Which of 8 sheets that contain chromium has an energy above the bulk of 0.20 J/m², within 0.01 J/m²? The energy above the bulk is calculated with rev-vdW-DF2 in VASP, one candidate at a time. Values of the mean nearest-neighbour distance for all candidates, known from earlier calculations, are given here.

| candidate | form | mean nearest-neighbour distance (Å) |
|---|---|---|
| CrAsSe4 | 2 layers | 2.48 |
| Cr2Cl3F3 | single layer | 2.10 |
| HfCrTe2S2 | 2 layers | 2.53 |
| CrCoS2Br2 | single layer | 2.35 |
| CrSiTe3 | single layer | 2.54 |
| VCrCl2O2 | 3 layers | 2.09 |
| CrTeSe | single layer | 2.54 |
| CrPt3Se8 | single layer | 2.52 |

For sheets that contain chromium, previous results suggest a simple guide: where the mean nearest-neighbour distance is larger, the energy above the bulk is mostly higher as well. The candidates are picked with this in mind.

1. The first candidate is HfCrTe2S2, with an energy above the bulk of 0.42 J/m².
2. The value is too high. A smaller mean nearest-neighbour distance should help, so Cr2Cl3F3 (2.10 Å) is next. Its result is 0.20 J/m².

At 0.20 J/m², the value for Cr2Cl3F3 is close enough to 0.20 J/m², so the search is complete after two runs.